Target for GaAlP2 (P-4m2): a density of 3.165 g/cm³, within 0.005 g/cm³. I change the biaxial strain in the (001) plane and calculate each setting with r2SCAN in VASP 6.6.1. The settings open to me are -1, 0, +1 and +2 %, and nothing else.

At 0 % the result is 3.230 g/cm³. Result is too high. From physics, stretching a crystal usually lowers its density. Next I ran +2 %, and it gave 3.165 g/cm³. This is within tolerance, so the search ends after two runs.